## WMoTeS3 (Imm2): finding the biaxial strain in the (010) plane for a given density

The density of WMoTeS3 (Imm2) is to be brought to 7.37 g/cm³, within 0.01 g/cm³, by choosing the biaxial strain in the (010) plane. Each run is a MACE-MPA-0+D3(BJ) calculation in MACE 0.3.16. We may carry out runs at -2.25, -1.5, -0.75 and 0 % and at no intermediate or additional settings.

Run 1 at -0.75 %: 7.21 g/cm³. So far the result is too low, and stretching a crystal usually lowers its density. This points to -1.5 %, where we obtain 7.29 g/cm³. A linear estimate from the last two runs puts the target near -2.25 %. We take the closest setting, -2.25 %, and obtain 7.37 g/cm³. That lies within the tolerance, and the search is complete after three runs.